**Looking through crystals with the cubic Laves structure for a given Debye temperature**

The goal is a Debye temperature of 190.53 K, within 8.00 K, found among 14 crystals with the cubic Laves structure. The Debye temperature of each candidate is calculated in turn with PET-MAD-S 1.6 in UPET 0.3.1.

For reference, the table below gives the volume per atom of the candidates, taken from earlier calculations.

```
candidate  volume per atom (Å³)
V2W                       13.98
NaAu2                     20.30
CaPd2                     18.97
CdPd2                     17.16
YPt2                      18.57
SrPt2                     19.96
ZrAl2                     17.42
LaPt2                     20.03
BaPt2                     21.27
NbZn2                     14.80
LaMg2                     28.00
ZrV2                      16.73
Au2Pb                     21.84
LaRh2                     18.78
```

Earlier results for crystals with the cubic Laves structure show that those with a larger volume per atom mostly have a lower Debye temperature. We use this to choose the next candidate.

The search opens with LaPt2, whose Debye temperature is 202.27 K. The result is too high. We move to NaAu2, whose volume per atom is larger at 20.30 Å³, and get 190.73 K. Found it after two runs. The search ends.